Among 9 crystals of space group I4_1/amd, a crystal with a band gap of 1.211 eV, within 0.100 eV, was sought. Candidates were calculated one after another with PBEsol in VASP. The table below lists the formation energy of the candidates, as obtained in earlier calculations.

```
candidate  formation energy (eV/atom)
NbS2                           -0.953
BaLi4P2                        -0.675
MgCrO4                         -2.147
YAsO4                          -2.477
VW                             -0.062
Sn2N                            0.346
YGaN2                          -0.942
LiGdO2                         -2.918
Co3Ni2Pt                       -0.027
```

Among crystals of space group I4_1/amd, earlier results had shown that a higher formation energy was mostly accompanied by a smaller band gap. I used this to choose the next candidate. First, YGaN2 was calculated, with a result of 1.543 eV. This was too high, so a crystal with a higher formation energy was tried next: BaLi4P2, with a formation energy of -0.675 eV/atom. It gave 1.142 eV. With this result the crystal being looked for had been found, after two runs.